## Density of NiPd2PtGe4 (Pm) as a function of biaxial strain in the (001) plane

At which biaxial strain in the (001) plane does NiPd2PtGe4 (Pm) have a density of 10.422 g/cm³, within 0.020 g/cm³? To be answered by PET-OMAD-S calculations in UPET. Runs are available only at -4.5, -3, -1.5 and 0 %.

At 0 %: 10.303 g/cm³. Because stretching a crystal usually lowers its density, a value that is too low calls for a step toward -3 %. Run at -3 %: 10.542 g/cm³.

Estimate by straight line: -1.5 %. Next run at -1.5 %: 10.423 g/cm³. This is within the tolerance around the target of 10.422 g/cm³, so the search ends here after three runs.